Finding the biaxial strain in the (0001) plane at which Co2Ni4Pd (R-3m) reaches a target density

At which biaxial strain in the (0001) plane does the density of Co2Ni4Pd (R-3m) reach 9.05 g/cm³, within 0.02 g/cm³? We answer this with EAM calculations in LAMMPS 22 Jul 2025. The choice is limited to -1.2, 0, +1.2 and +2.4 %. A run at a setting in between is not possible.

We begin with 0 % and obtain 9.33 g/cm³.

With the value too high, and knowing that stretching a crystal usually lowers its density, we choose +2.4 %. This run gives 9.05 g/cm³. It is within the tolerance. So two runs were enough to reach the target.